### A crystal with the wanted electron affinity among films that contain lead

Goal: find which of 10 films that contain lead has an electron affinity of 5.471 eV, within 0.040 eV. Candidates are calculated one at a time with LDA in Quantum ESPRESSO. Before these calculations, all structures had been relaxed with PBEsol. For each candidate, the band gap from earlier calculations is listed below.

```
candidate       crystal structure                     film  band gap (eV)
Pb3TeSeS(110)                I4mm                    9.3 Å            0.6
BaSn2PbS4(010)                  –  12 Å, Pb at the surface            1.7
PbTe(110)               rock salt                    9.1 Å            0.8
PbF2(111)                fluorite                    3.4 Å            3.5
ZnPbS2(010)                    Cm                    3.7 Å            2.4
RuPbO4(100)               P-42_1m                    4.7 Å            0.2
CdPbTe2(11-20)               R-3m                    8.8 Å            0.4
Sn2PbTe3(001)                   –  10 Å, Sn at the surface            0.3
Pb2TeS(11-20)                R-3m                    8.7 Å            1.0
PbS(001)                rock salt                   14.8 Å            0.7
```

For films that contain lead, earlier results link a larger band gap mostly to a smaller electron affinity. The next candidate is chosen accordingly.

The first calculation, for ZnPbS2(010), gives 3.325 eV. Below target. The next candidate, RuPbO4(100), has a smaller band gap of 0.2 eV and gives 5.467 eV. The target of 5.471 eV is met, and the search ends with this crystal.